**Finding the biaxial strain in the (111) plane that gives AlRu (CsCl type) the wanted product of resistivity and mean free path**

At what biaxial strain in the (111) plane does AlRu (CsCl type) reach a product of resistivity and mean free path of 5.413 ×10⁻¹⁶ Ω m², within 0.002 ×10⁻¹⁶ Ω m²? To find out, I run calculations with PBEsol in Quantum ESPRESSO. The setup allows runs at -2.25, -1.5, -0.75 and 0 %, with no settings in between or beyond these.

I start at 0 %, which gives 5.510 ×10⁻¹⁶ Ω m². The starting point was the extreme setting, and the value it produced was too high. Because no setting lies further out, the remaining candidates are all on one side. Running -1.5 % gives 5.418 ×10⁻¹⁶ Ω m². Closer, but not there yet. I continue to -2.25 % and get 5.413 ×10⁻¹⁶ Ω m². That is close enough to the target of 5.413 ×10⁻¹⁶ Ω m², and the search stops after three runs.